**Formation energy of crystals that contain aluminium and selection of a candidate**

This search concerns 12 crystals that contain aluminium, of which one with a formation energy within 0.1000 eV/atom of -0.4473 eV/atom is to be found. Each candidate is evaluated separately in MACE with MACE-MPA-0. The following values of mean nearest-neighbour distance were taken from earlier calculations on the candidates.

<table>
<tr><th>candidate</th><th>structure</th><th>mean nearest-neighbour distance (Å)</th></tr>
<tr><td>YAlGaN3</td><td>Cm</td><td>1.98</td></tr>
<tr><td>YAlO3</td><td>C2/m</td><td>1.98</td></tr>
<tr><td>Ti2Al5Ni</td><td>P2</td><td>2.69</td></tr>
<tr><td>AlInSe2</td><td>Pmmn</td><td>2.63</td></tr>
<tr><td>Al2In4Sb3As3</td><td>C2</td><td>2.61</td></tr>
<tr><td>GaAlN2</td><td>P-4m2</td><td>1.92</td></tr>
<tr><td>LaScAl2O6</td><td>P4/mmm</td><td>2.00</td></tr>
<tr><td>BaAl2SnO6</td><td>P4/mmm</td><td>2.05</td></tr>
<tr><td>Ti3Al3CoIr2Ru3</td><td>Imm2</td><td>2.60</td></tr>
<tr><td>AlB3Sb2As2</td><td>Pm</td><td>2.22</td></tr>
<tr><td>ScAl6GaN8</td><td>F-43m</td><td>1.92</td></tr>
<tr><td>Al3CoAg</td><td>P3m1</td><td>2.48</td></tr>
</table>

Among crystals that contain aluminium, a larger mean nearest-neighbour distance has mostly been found together with a higher formation energy in earlier results, and the search is guided accordingly.

1. Ti3Al3CoIr2Ru3 was calculated first and yielded -0.8637 eV/atom.
2. As the last result is too low, Ti2Al5Ni, with a larger mean nearest-neighbour distance (2.69 Å), was calculated next and gave -0.2470 eV/atom.
3. A straight line through the last two results put the target at a mean nearest-neighbour distance of about 2.66 Å. Of the remaining candidates, AlInSe2 came nearest (2.63 Å) and gave -0.5815 eV/atom.

The range from 2.63 Å to 2.69 Å is indicated for the mean nearest-neighbour distance of the wanted crystal by the results so far and by the rule used to guide the search. No untried candidate is found in that range, so the search is closed without a result. The closest value obtained was that of AlInSe2, -0.5815 eV/atom.